The aim was to identify, among 15 crystals that contain lanthanum, a crystal whose density of states near the Fermi level is 1.394 states/eV per atom to within 0.030 states/eV per atom, with each candidate calculated in turn by LAK in VASP. Structural relaxation preceded these calculations and was done with r2SCAN.

The previously known mean atomic masses of the candidates are collected in the following table.

```
candidate          structure  mean atomic mass (u)
LaCu2Ge2              I4/mmm                 82.25
LaGa5Ir               P4/mmm                 97.11
LaTiO3      cubic perovskite                 46.95
La2Tl               P6_3/mmc                160.73
LaPd2Ge2              I4/mmm                 99.40
LaFe2Ge2              I4/mmm                 79.17
La2Hg               P6_3/mmc                159.47
LaPd2Sb2              P4/nmm                119.05
LaAl2FeO6             P4/mmm                 34.47
KLaRu2O6               I-42m                 47.61
NaLaHfNbO6             F-43m                 52.93
La2InNi2              P4/mbm                102.01
KLaRu2O6                Imm2                 47.61
LaNbAlPbO6             F-43m                 56.20
LaNi2Ge2              I4/mmm                 80.31
```

Earlier results for crystals that contain lanthanum show that those with a higher mean atomic mass mostly have a higher density of states near the Fermi level. This guides the choice among the candidates. For the first candidate, LaAl2FeO6, the calculation gives 0.074 states/eV per atom. As the result is too low, La2Tl was taken next because of its higher mean atomic mass, 160.73 u, and it gives 1.392 states/eV per atom. The search therefore ends with this crystal, which is the one that was sought.